We want the biaxial strain in the (11-20) plane at which In7Te10 (R32) has an in-plane stress of -0.8 GPa, to within 0.1 GPa. The runs below use PET-MAD-S 1.6 in UPET 0.3.1. For this question, the choice is limited to -2.4, -1.2, +1.2 and +2.4 %, since those are the only settings at which runs are possible.

We start at -1.2 %. This gives -0.5 GPa.

At this point the result is too high. It is known that more stretching needs more tensile stress. Following that, the next run uses -2.4 %, and the value there is -1.0 GPa.

Neither -2.4 % nor -1.2 % gives a result within the tolerance, although the target of -0.8 GPa falls between them and no setting lies in between. The nearer one is -2.4 %, with -1.0 GPa. Linear interpolation suggests the target would be reached at about -1.9 %.